How to pick, from crystals of space group I4_1/amd that contain oxygen, a crystal with a chosen c-axis lattice thermal conductivity at 300 K

The task is to pick, from 10 crystals of space group I4_1/amd that contain oxygen, the one whose c-axis lattice thermal conductivity at 300 K is 79.93 W/(m K) within 1.00 W/(m K). We work through the candidates one by one, using PBEsol in VASP 6.6.1. Here is the mean atomic mass of each candidate, known before the search begins.

| candidate | mean atomic mass (u) |
|---|---|
| BiVO4 | 54.0 |
| InPO4 | 35.0 |
| LiGaO2 | 27.2 |
| ZrSiO4 | 30.6 |
| LuPO4 | 45.0 |
| HfSiO4 | 45.1 |
| YVO4 | 34.0 |
| HfTiO4 | 48.4 |
| GeO2 | 34.9 |
| SiO2 | 20.0 |

Earlier results tell us something helpful about crystals of space group I4_1/amd that contain oxygen: those with a higher mean atomic mass mostly have a lower c-axis lattice thermal conductivity at 300 K. We let this guide the search.

Our first calculation is for GeO2, with a result of 28.67 W/(m K). Since the value falls short, we look for a lower mean atomic mass. LiGaO2 has 27.2 u, and its result is 8.40 W/(m K). This is a reminder that a rule of thumb can fail: LiGaO2 took us further from the target. The mean atomic mass is not the only factor, so we keep searching. Since the value falls short, we look for a lower mean atomic mass. SiO2 has 20.0 u, and its result is 79.52 W/(m K). This is within the tolerance of the target, so this crystal is the one we were looking for.